Among 9 films that contain gallium, one is sought with an ionisation energy of 6.3 eV, within 0.1 eV. Since each ionisation energy must be calculated with vdW-DF in SIESTA 5.4.2, the candidates are taken one by one. The calculations use structures that had previously been relaxed with PBE.

The table below lists the band gap of every candidate, taken from earlier calculations.

| candidate | crystal structure | film | band gap (eV) |
|---|---|---|---|
| Ga2SbP(11-20) | R3m | 6.2 Å | 0.26 |
| Al6Ga4Sb5As5(100) | – | 8 Å, Sb at the surface | 0.76 |
| Al6Ga4As5P5(100) | – | 8 Å, P at the surface | 1.42 |
| AgGaS2(110) | I-42d | 4.1 Å | 2.60 |
| AlGaO3(100) | C2/m | 11.8 Å | 3.07 |
| Al3Ga2As5(100) | – | 8 Å, As at the surface | 1.35 |
| AlGa4As5(010) | Cm | 4.1 Å | 1.75 |
| GaN(110) | zinc blende | 9.6 Å | 1.55 |
| Ga2In3As4P(11-20) | R3m | 8.4 Å | 1.05 |

For films that contain gallium, earlier results indicate that a larger band gap mostly goes with a higher ionisation energy, and the choice of candidates is guided by this.

Starting with Al3Ga2As5(100), the ionisation energy is found to be 5.3 eV.

Too low. We move to a larger band gap and take AgGaS2(110), whose band gap is 2.60 eV. The result is 6.3 eV.

This crystal is therefore the one that was sought, and the search ends here.